I look for the share of S replaced by Se at which the Debye temperature of K2S (antifluorite) comes to 203.2 K, within 2.0 K, using PBEsol in Quantum ESPRESSO 7.5. Only the settings 0, 25, 50, 75 and 100 % can be calculated here.

Starting at 0 %, I get 242.2 K. At the extreme setting used first, the computed value is too high. The remaining settings lie on a single side, and 50 % is taken next. It gives 214.0 K.

Drawing a straight line through the last two results, I expect the target at about 69 %. At 75 %, the nearest setting, I get 202.7 K. This falls within the tolerance, so I ended the search.